Screening crystals that contain calcium by minimum direct gap

Among 12 crystals that contain calcium, the aim was a minimum direct gap of 1.29 eV to within 0.10 eV. Each candidate was calculated in turn with r2SCAN+rVV10 in VASP. The geometries used here came from an earlier relaxation with PBEsol. The table gives the mean atomic mass of each candidate, known in advance.

```
candidate           mean atomic mass (u)
CaCS3 (R-3c)                          30
BaCaSn2O6 (Amm2)                      51
BaCaTiSnO6 (I-4)                      44
Ca2ScTaO6 (Pmm2)                      40
Ca3BiPO8 (R3m)                        38
K2CaC2O6 (R-3m)                       22
CaSO4 (Cmcm)                          23
CaLiNbPbO6 (F-43m)                    44
Ca3AsPO8 (R3m)                        27
Ca2TiSnO6 (I4/m)                      34
CaSe3C (R-3c)                         58
CaTi2SnO6 (Pmm2)                      35
```

For crystals that contain calcium, a higher mean atomic mass had mostly come with a smaller minimum direct gap in earlier results, so the search followed that trend.

The minimum direct gap of Ca3AsPO8, the first candidate, was 5.11 eV. The result was above the target, so BaCaSn2O6 came next, at a higher mean atomic mass of 51 u. It gave 2.63 eV. Since the result was too high, we chose CaSe3C, with a higher mean atomic mass of 58 u. It gave 1.33 eV. That matched the target of 1.29 eV, so the search stopped after three runs.